At which pressure does the lattice parameter a of HfTiPb2O6 (P4/mmm) come to 4.0263 Å within 0.0030 Å? This was determined from a series of PBEsol calculations performed with GPAW. Runs are available at 0, 3, 6 and 9 GPa and at no other settings.

A calculation at 0 GPa gives a value of 4.0476 Å. The value obtained so far is too high. Since pressure usually shortens the lattice parameters, the next run was made at 6 GPa, which gives 4.0059 Å.

From the last two runs, a linear estimate puts the target at approximately 3.1 GPa. At 3 GPa, the closest available setting, the value is 4.0260 Å. As this falls within the tolerance, the search stops, having taken three runs in total.